Using SevenNet-0 in SevenNet 0.13.0, we calculate the mean nearest-neighbour distance of 15 crystals of space group I4/mmm one by one until we find a mean nearest-neighbour distance of 2.16 Å within 0.04 Å. As a guide we use the mean atomic mass, known for all candidates and listed below.

| candidate | mean atomic mass (u) |
|---|---|
| MnAl4Pt | 60 |
| Sc4AlN5 | 28 |
| AgTe2Se | 111 |
| NiCu2 | 62 |
| BaO2 | 56 |
| Ti4CN2 | 33 |
| CaO2 | 24 |
| CrSi2 | 36 |
| SrO2 | 40 |
| Hf2Ru3N5 | 73 |
| EuPd2Si2 | 84 |
| CeCo2Si2 | 63 |
| SmFe2Pb2 | 135 |
| Ba2IrO4 | 76 |
| Ba8P4H2O | 83 |

Earlier results for crystals of space group I4/mmm show that those with a higher mean atomic mass mostly have a larger mean nearest-neighbour distance. We use this to decide which candidate to try next.

Our first candidate, CrSi2, gives 2.49 Å.

That is too high, so the next candidate has a lower mean atomic mass: CaO2, with 24 u. It gives 1.83 Å.

Fitting a straight line to the last two results points to a mean atomic mass of about 30 u. The nearest candidate left is Sc4AlN5 with 28 u, and we find 2.14 Å.

The search ends here, since this is the crystal we wanted.